Finding the biaxial strain in the (001) plane at which AlAuTeSe (P4/nmm) reaches a given mean nearest-neighbour distance

Here it is shown how the biaxial strain in the (001) plane can be found at which the mean nearest-neighbour distance of AlAuTeSe (P4/nmm) equals 2.618 Å to within 0.001 Å. Each run is a calculation with rev-vdW-DF2 in Quantum ESPRESSO 7.5. Calculations can be run only at the following settings: -1.5, -1, -0.5 and 0 %.

The first run is made at -0.5 %, and a value of 2.621 Å is obtained. The result obtained so far is too high. This can be corrected by using the fact that stretching a crystal usually moves its atoms apart. On that basis -1.5 % is chosen, giving 2.613 Å. From the last two runs, a straight line gives about -0.88 % for the target. The closest available setting, -1 %, is chosen, and 2.618 Å is found. The result is close enough to the target, 2.618 Å, and no further runs are needed. In total, three runs were made.